This protocol describes a search for the biaxial strain in the (001) plane at which the volume per atom of MnN (I4/mmm) equals 9.164 Å³ within 0.020 Å³. All runs use TM in VASP. No settings other than -1, 0, +1 and +2 % can be used for a run.

The starting point is 0 %, with a result of 8.862 Å³.

Known from physics: stretching a crystal usually gives it more volume. With the current value too low, the search moves to +2 % and obtains 9.164 Å³. That is close enough to the target, and no further run is needed.